A wanted mean nearest-neighbour distance for GaS (P6_3/mmc) by adjusting the biaxial strain in the (0001) plane

At which biaxial strain in the (0001) plane does the mean nearest-neighbour distance of GaS (P6_3/mmc) reach 2.337 Å, within 0.002 Å? Runs with PET-OMat-S+D3(BJ) in UPET answer this. Only the settings -1.6, -0.8, 0, +0.8 and +1.6 % are available for calculation, and no values in between can be run.

The first run, at 0 %, gives 2.344 Å.

It is known that stretching a crystal usually moves its atoms apart. Because the current value is too high, the next run used −0.8 % and obtained 2.336 Å.

Since the result is within the tolerance, the search ends.

By interpolation between runs, the exact value 2.337 Å corresponds to about −0.700 %.